### Finding the share of Sn replaced by Zr that gives Si2GeSn3N8 (Pm) a wanted formation energy

Our aim is to tune the share of Sn replaced by Zr until the formation energy of Si2GeSn3N8 (Pm) equals −0.50 eV/atom within 0.04 eV/atom, with every step computed using PBEsol in CP2K. Runs can be made at 0, 33.3, 66.7 and 100 %, but not at values in between or beyond these.

The search opens with a run at 100 %, and the result is −1.06 eV/atom. An extreme setting was used for the first run, and the value it produced is too low. This leaves settings on one side only, and the natural next step is 33.3 %. That run gives −0.48 eV/atom. This meets the target of −0.50 eV/atom within the tolerance, and so the search is finished.